For 14 crystals that contain tungsten, the linear thermal expansion coefficient at 300 K is calculated with PET-OMAD-S in UPET 0.3.1, candidate by candidate, until one reaches 7.84 ×10⁻⁶/K within 0.20 ×10⁻⁶/K.

Values of the bulk modulus, known from earlier calculations, are available for every candidate:

\begin{tabular}{lr}
\hline
candidate & bulk modulus (GPa) \\
\hline
Al3W2 (I4/mmm) & 158 \\
TaNbRuW (F-43m) & 242 \\
WPbO4 (I4\_1/a) & 70 \\
WSiGe (I4mm) & 200 \\
WB (I4\_1/amd) & 313 \\
WC (WC type) & 369 \\
WMo (P4/nmm) & 278 \\
WGe3O8 (Immm) & 198 \\
AlRu2W (Heusler) & 259 \\
WMo (CsCl type) & 279 \\
WP (I4\_1md) & 247 \\
WN (WC type) & 361 \\
WSi3C4 (P3m1) & 220 \\
WMo2 (I4/mmm) & 272 \\
\hline
\end{tabular}

Among crystals that contain tungsten, a higher bulk modulus mostly goes with a smaller linear thermal expansion coefficient at 300 K, according to earlier results. This guides the choice of candidates. Calculation of WMo2 comes first and gives 5.34 ×10⁻⁶/K. Too low. The next candidate, WSiGe, has a lower bulk modulus of 200 GPa and gives 7.83 ×10⁻⁶/K. That is within the tolerance, which ends the search with this crystal.